Among 8 crystals of three elements, one with a Young's modulus of 31.6 GPa within 5.0 GPa is sought. Candidates are calculated one after the other with PW91 using VASP 6.6.1. Previous calculations have established the volume per atom of each candidate. The table below presents these values.

```
candidate	structure	volume per atom (Å³)
ScInSe3	P6_3/mmc	27.4
ZrPtGe	half-Heusler	20.0
HfPtGe	half-Heusler	19.7
SnPbTe2	P4/mmm	34.2
ScInN2	P4/mmm	12.3
HfSiC2	P-4m2	13.2
Na3LiBr4	P-43m	33.3
Si7Ge8Sn	P-4m2	23.0
```

In selecting candidates, use is made of the observation, based on earlier results for crystals of three elements, that a larger volume per atom is mostly associated with a lower Young's modulus. The search begins with ZrPtGe, for which the calculation gives 154.8 GPa. This value is too high, so a crystal with a larger volume per atom is considered next: Na3LiBr4, whose volume per atom is 33.3 Å³. It gives 9.4 GPa. To raise the result, a candidate with a smaller volume per atom is selected, namely ScInSe3 (27.4 Å³). It yields 37.6 GPa. None of the untried candidates has a volume per atom between 27.4 Å³ and 33.3 Å³, which is the range that the results and the guiding rule indicate for the wanted crystal. The search is therefore closed without a result. The nearest value obtained was 37.6 GPa, for ScInSe3.